# Looking for the right minimum direct gap among crystals that contain lead

Here we have 14 crystals that contain lead, and we want the one whose minimum direct gap is 1.21 eV, within 0.08 eV. We'll compute minimum direct gap candidate by candidate with PBEsol in Quantum ESPRESSO. Here is the volume per atom of each candidate, from earlier calculations:

```
candidate          structure  volume per atom (Å³)
Ge2Pb3Te5               R-3m                 30.12
Ti3SnPb2O9            P4/mmm                 11.99
MgHfTiPbO6             F-43m                 12.46
CsPbI2Br              P4/mmm                 46.10
ZrTiPb2O6               I4/m                 12.96
ZnCdPbSe3               P3m1                 28.88
PbTiO3                   R3m                 12.31
Ru2Pb3                 P-4c2                 20.59
Zr2Pb3S7              I4/mmm                 24.44
Zr2Pb3O7              I4/mmm                 14.92
HfPbSO2                 Pmm2                 17.17
Pb5TeS4                 I4/m                 27.22
ZnPbO2                P4/nmm                 17.54
PbZrO3      cubic perovskite                 14.18
```

Here's a helpful pattern: among crystals that contain lead, the volume per atom and the minimum direct gap tend to move in opposite directions. A larger volume per atom mostly means a smaller minimum direct gap.

Our first calculation is for HfPbSO2, and it gives 1.40 eV. Since the result is above the target, we pick Ru2Pb3 with its larger volume per atom of 20.59 Å³. That gives 0.21 eV. The linear estimate from the last two results says volume per atom should be about 17.72 Å³. We take ZnPbO2, with 17.54 Å³, the closest left, and get 1.15 eV. This one meets the target of 1.21 eV within the tolerance, which makes it the crystal we were after.